Which of 11 crystals of three elements has a minimum direct gap of 1.386 eV, within 0.060 eV? Candidates are calculated one by one with PBEsol+D3(BJ) in GPAW. Geometries were taken from PBEsol relaxations done before these calculations. For all candidates, the mean atomic mass is available beforehand:

| candidate | structure | mean atomic mass (u) |
|---|---|---|
| Ca4TeSe3 | Cm | 65.60 |
| Ga2CdSe4 | I-4 | 81.11 |
| CsS3Cl | R3m | 52.91 |
| Zn4TeSe3 | Cm | 78.25 |
| CaSeO4 | I4_1/a | 30.51 |
| NaNO2 | Imm2 | 17.25 |
| Zn8Se3S5 | P3m1 | 57.52 |
| AlHSe2 | Pnma | 46.48 |
| LiGaO2 | P6_3/mmc | 27.17 |
| ZnSiS3 | Cc | 37.93 |
| Al2GaN3 | Immm | 27.62 |

The choice rests on earlier results for crystals of three elements. There, the minimum direct gap is mostly smaller where the mean atomic mass is higher. The first candidate is CsS3Cl. Its minimum direct gap comes out as 1.728 eV. Above target, so Ca4TeSe3 is chosen for its higher mean atomic mass of 65.60 u. It yields 2.512 eV. The rule of thumb fails for Ca4TeSe3, whose result drifted from the target. More than mean atomic mass is at work. To bring the value down, the next candidate has a higher mean atomic mass: Ga2CdSe4 (81.11 u). It returns 1.381 eV. At 1.381 eV, Ga2CdSe4 is close enough to 1.386 eV. This took three runs in all.